Among 14 films with (001) faces that contain oxygen, the one with an electron affinity of 1.86 eV, within 0.20 eV, is sought. The electron affinity is calculated for one candidate at a time, with PBEsol in VASP 6.6.1.

Values of mean nearest-neighbour distance from earlier calculations are available for all candidates. They are shown here.

<table>
<tr><th>candidate</th><th>crystal structure</th><th>film</th><th>mean nearest-neighbour distance (Å)</th></tr>
<tr><td>NaIO4(001)</td><td>I4_1/a</td><td>5.9 Å</td><td>1.8949</td></tr>
<tr><td>HfSO(001)</td><td>P2_13</td><td>8.5 Å</td><td>2.1347</td></tr>
<tr><td>ScGaO3(001)</td><td>Pnma</td><td>5.0 Å</td><td>1.9290</td></tr>
<tr><td>HfTiTeO3(001)</td><td>–</td><td>7 Å, Te at the surface</td><td>2.0755</td></tr>
<tr><td>TeO2(001)</td><td>P4_32_12</td><td>11.2 Å</td><td>1.9011</td></tr>
<tr><td>Si2Sn3O10(001)</td><td>–</td><td>8 Å, Si at the surface</td><td>1.8130</td></tr>
<tr><td>CsSbO2(001)</td><td>C2/c</td><td>4.7 Å</td><td>2.1671</td></tr>
<tr><td>ZrHfO4(001)</td><td>P2/c</td><td>7.9 Å</td><td>2.0504</td></tr>
<tr><td>SrO(001)</td><td>rock salt</td><td>10.3 Å</td><td>2.4841</td></tr>
<tr><td>BaTeO3(001)</td><td>P2_1/m</td><td>6.8 Å</td><td>2.0547</td></tr>
<tr><td>CaTiO3(001)</td><td>Pnma</td><td>5.3 Å</td><td>1.9331</td></tr>
<tr><td>TiMoN2O2(001)</td><td>C2/m</td><td>18.9 Å</td><td>1.8426</td></tr>
<tr><td>Ba2ZnO3(001)</td><td>C2/c</td><td>12.4 Å</td><td>2.1570</td></tr>
<tr><td>TiO2(001)</td><td>Pbcn</td><td>7.3 Å</td><td>1.8492</td></tr>
</table>

Earlier results are available for films with (001) faces that contain oxygen. They show that those with a larger mean nearest-neighbour distance mostly have a smaller electron affinity, and the candidates are chosen accordingly.

1. A first calculation is made for SrO(001). It gives 1.10 eV.
2. This is too low. So a crystal with a smaller mean nearest-neighbour distance is taken next: CsSbO2(001), with 2.1671 Å. It gives 1.94 eV.

The crystal sought has therefore been found.